Task: find which of 12 crystals that contain germanium has a Debye temperature of 150.32 K, within 10.00 K. The Debye temperature is calculated for one candidate at a time with PET-OMat-S in UPET. Earlier calculations give the mean nearest-neighbour distance of each candidate:

```
candidate	mean nearest-neighbour distance (Å)
BeCu2GeTe4 (I-4)	2.52
Si8GeSn2C (Cm)	2.29
Ge4SnTe4S (R3m)	2.82
Ge8Te4SeS3 (R-3m)	2.83
Ac4CuHgGe2 (R-3m)	3.31
Si2Ge7Sn (Imm2)	2.47
PdMoGe2 (P2_1)	2.56
CdGeSn4Se3S3 (P2/m)	2.86
Zn3SiGe2C3S3 (P31c)	2.07
CoNi3Si3Ge (Pm)	2.30
Ti3Co3SiGe2 (P-62m)	2.45
ScGeBiTe4 (Cmme)	2.96
```

In earlier results on crystals that contain germanium, mean nearest-neighbour distances and Debye temperatures mostly move in opposite directions, a larger mean nearest-neighbour distance going with a lower Debye temperature. The search relies on this. Run 1: PdMoGe2, giving 318.74 K. To lower the result, ScGeBiTe4 is tried, with a larger mean nearest-neighbour distance of 2.96 Å. It gives 199.83 K. This is too high, so the next candidate has a larger mean nearest-neighbour distance: Ac4CuHgGe2, with 3.31 Å. It gives 143.95 K. This crystal is the one sought, and the search ends.